**Finding a crystal with a set mean nearest-neighbour distance among crystals of space group P6_3/mmc**

We search 9 crystals of space group P6_3/mmc for a mean nearest-neighbour distance of 2.6124 Å, within 0.0400 Å, running rVV10 in the unnamed plane-wave code for one candidate at a time. Here are the candidates with their known mean atomic masses:

| candidate | mean atomic mass (u) |
|---|---|
| Mn3Sn | 70.88 |
| PdSe2 | 88.12 |
| BN | 12.41 |
| B3SbN2 | 30.37 |
| NbS2 | 52.34 |
| NiSe2 | 72.21 |
| ReTe2 | 147.14 |
| B3PN2 | 15.24 |
| PtS2 | 86.40 |

The choice is guided by earlier results for crystals of space group P6_3/mmc, where a higher mean atomic mass mostly went along with a larger mean nearest-neighbour distance. The calculation for B3SbN2, our first candidate, gives a mean nearest-neighbour distance of 1.8141 Å. Because the result is too low, PdSe2 is calculated next. Its mean atomic mass of 88.12 u is higher, and it yields 2.6025 Å. The value is within the tolerance, so the search ends with this crystal after two runs.